# Finding a crystal with a target minimum direct gap among crystals that contain aluminium

Among 8 crystals that contain aluminium, I looked for one with a minimum direct gap of 5.3 eV (within 0.1 eV), calculating candidates one by one with revTPSS in VASP. These values refer to structures relaxed beforehand with HSE06. The candidates and their known mean atomic masses are as follows.

```
candidate	mean atomic mass (u)
AlCdSbSe (R3m)	85.0
AlCuS2 (R-3m)	38.7
LaAlAu2O4 (C2/m)	78.0
Ba2ScAl3O8 (P3)	37.8
CaAl2O4 (P2_1/m)	22.6
Li2LaAlO4 (C2/m)	30.5
LaAlCu2O4 (C2/m)	44.6
Ba2Al3InO8 (P3)	42.7
```

The choice of the next candidate is guided by earlier results for crystals that contain aluminium, in which a higher mean atomic mass mostly coincided with a smaller minimum direct gap. Starting with AlCuS2, the result is 2.0 eV. Since the result is below the target, I chose a crystal with a lower mean atomic mass, namely Li2LaAlO4 (30.5 u), which gave 3.2 eV. The value is too low. Moving to a lower mean atomic mass, the next candidate was CaAl2O4, with 22.6 u, and it gave 5.3 eV. This crystal is therefore the one that was sought.